We ask at which pressure the mean nearest-neighbour distance of SiGe2SnO8 (Imm2) reaches 1.834 Å, within 0.001 Å, and answer with r2SCAN calculations in VASP. Runs are available at 0, 4, 8 and 12 GPa and at no other setting, so the answer must be one of these.

We start with 0 GPa and obtain 1.844 Å.

The last value is too high, and pressure usually brings the atoms closer together. So we step to 8 GPa, where the calculation returns 1.826 Å.

A straight line through the last two runs reaches the target at about 4.4 GPa. The nearest available setting is 4 GPa, which gives 1.835 Å.

With this value inside the tolerance, the search is complete after three runs.

Here are all the runs from this section, in the order we carried them out.

| pressure (GPa) | mean nearest-neighbour distance (Å) |
|---|---|
| 0 | 1.844 |
| 8 | 1.826 |
| 4 | 1.835 |